## Matching a set lattice parameter a within crystals of space group Pmmm that contain germanium

Among 9 crystals of space group Pmmm that contain germanium, one with a lattice parameter a within 0.0200 Å of 3.5752 Å is sought. Calculations with WC in SIESTA are run for one candidate at a time.

Below, each candidate is shown with its mean atomic mass, which is available in advance.

```
candidate,mean atomic mass (u)
Ti3TaSi2Ge2,65.7
ZrTiSiGe,60.0
GeSnO4,42.6
ZrHfTiGeO8,43.2
HfWSiGe,115.8
Hf2TiGeO8,50.5
SiGeSn2O8,38.8
Zr2TiGeO8,35.9
TiTaSiGe,82.4
```

Within crystals of space group Pmmm that contain germanium, earlier results point to a larger lattice parameter a for those with a higher mean atomic mass, in most cases. This serves as a guide in the search. The search begins with Zr2TiGeO8, which gives 3.0967 Å. That is too low, so a crystal with a higher mean atomic mass comes next: TiTaSiGe, with 82.4 u. It gives 3.5885 Å. That makes it the crystal sought, and the search stops after two runs.